Selection of a crystal with a given effective electron mass from crystals that contain germanium

Target: effective electron mass of 0.20 mₑ, tolerance 0.02 mₑ. Candidates: 17 crystals that contain germanium. Method: TPSS. Program: VASP. Calculations are made one candidate at a time.

The candidates and their band gap, as obtained in earlier calculations:

| candidate | structure | band gap (eV) |
|---|---|---|
| HfTiGe2O6 | Fm-3m | 1.771 |
| GeO2 | Pbca | 2.204 |
| ScTaGe2O6 | Fm-3m | 1.634 |
| KGeI3 | cubic perovskite | 0.563 |
| ZrGeO4 | P-4m2 | 0.986 |
| RbGeI3 | cubic perovskite | 0.612 |
| NaGeI3 | cubic perovskite | 0.468 |
| Mg2GeSn2O8 | C2/m | 1.799 |
| HfSi2GeO8 | P3 | 4.780 |
| GeC | R3m | 1.886 |
| ZrGeO4 | Cmmm | 1.416 |
| TlGeI3 | cubic perovskite | 0.457 |
| Ge3C5 | Cm | 0.756 |
| Sr2HfGeO6 | Fm-3m | 4.409 |
| ZnGeO3 | R3c | 1.541 |
| Zn2GeSn2O8 | C2/m | 1.233 |
| Y2SiGeO7 | Cm | 4.710 |

The choice is guided by earlier results for crystals that contain germanium: in these, the effective electron mass is mostly larger where the band gap is larger. The first candidate is GeC. Its effective electron mass is 0.34 mₑ. Since the value exceeds the target, the search moves to a smaller band gap. RbGeI3, at 0.612 eV, gives 0.10 mₑ. Joining the last two results by a straight line gives a band gap of about 1.143 eV for the target. The closest candidate left is Zn2GeSn2O8, at 1.233 eV, which yields 0.21 mₑ. The value lies within the tolerance around the target of 0.20 mₑ, so this crystal is the one sought.